## Finding the share of Sb replaced by As that gives Al5InSb6 (Pm) a target formation energy

Runs with PET-MAD-S 1.6 in UPET are used to find the share of Sb replaced by As at which the formation energy of Al5InSb6 (Pm) equals -0.52 eV/atom within 0.02 eV/atom. Calculations are available only at the following settings: 0, 16.7, 66.7, 83.3 and 100 %.

The search begins at 66.7 %, with a result of -0.42 eV/atom. This is too high, and one run does not show which way to go. A second run at 83.3 % gives -0.49 eV/atom. The last step went the right way but not far enough, so 100 % comes next. It gives -0.57 eV/atom. Between the neighbouring settings 83.3 % and 100 % the result passes the target value of -0.52 eV/atom, but neither lies within the tolerance. The best available setting is 83.3 %, which gives -0.49 eV/atom. Interpolating linearly puts the target at about 90 %.